Screening crystals that contain barium for density

Calculations with revPBE in Quantum ESPRESSO 7.5, done one candidate at a time, are used to find which of 11 crystals that contain barium has a density of 6.128 g/cm³ within 0.070 g/cm³.

The mean atomic mass of each candidate is already known:

```
candidate,mean atomic mass (u)
BaTiO3 (R3m),46.64
Ba2HfTiO6 (Amm2),59.70
Ba2ZnMoO6 (Fm-3m),53.20
Ba2HfTiO6 (Fm-3m),59.70
Ba2ZnTeO6 (Fm-3m),56.36
BaMgS2 (R-3m),56.44
Ba2TiNbO6 (Fm-3m),51.14
Ba2TiPbO6 (Amm2),62.57
Ba2ZnWO6 (Fm-3m),61.99
BaRh2P2 (I4/mmm),81.02
Ba2TaAlO6 (P4/mmm),57.86
```

Among crystals that contain barium, a higher mean atomic mass has mostly gone with a higher density in earlier results, and the search uses this to choose.

BaRh2P2 comes first. Its density is 6.569 g/cm³.

Too high a value calls for a lower mean atomic mass. The candidate Ba2TiPbO6, with 62.57 u, is calculated next and gives 6.674 g/cm³.

With Ba2TiPbO6, the result moves the wrong way, which shows that mean atomic mass alone does not decide the outcome. With the result too high, Ba2TaAlO6 is chosen for its lower mean atomic mass of 57.86 u. It returns 7.229 g/cm³.

Ba2TaAlO6 does not follow the rule of thumb: its result lies further from the target. The mean atomic mass is only part of the picture. Since the result exceeds the target, BaTiO3 follows, its mean atomic mass being lower at 46.64 u. The result is 5.572 g/cm³.

Linear estimate: a mean atomic mass near 50.40 u. The closest remaining candidate is Ba2TiNbO6, at 51.14 u, with a result of 6.157 g/cm³.

This is the crystal the search was looking for, found after five runs.